## Finding the share of Fe replaced by Ni that gives FeO (rock salt) the density we want

The question here is simple: which share of Fe replaced by Ni gives FeO (rock salt) a density of 6.23 g/cm³, to within 0.03 g/cm³? We answer it step by step with PBE calculations in VASP 6.6.1. Each calculation has to use one of the settings listed here: 0, 25, 50, 75 and 100 %.

We begin at 100 %, which gives 6.64 g/cm³. Our first run sat at one end of the range of settings, and the value it gave was too high. The only way forward is towards the other end, so we try 75 % next and obtain 6.39 g/cm³.

If we draw a straight line through the last two results, it meets the target at roughly 59 %. We therefore run at 50 %, the closest available setting, and get 6.23 g/cm³. This lies within the tolerance, so the search is finished after three runs.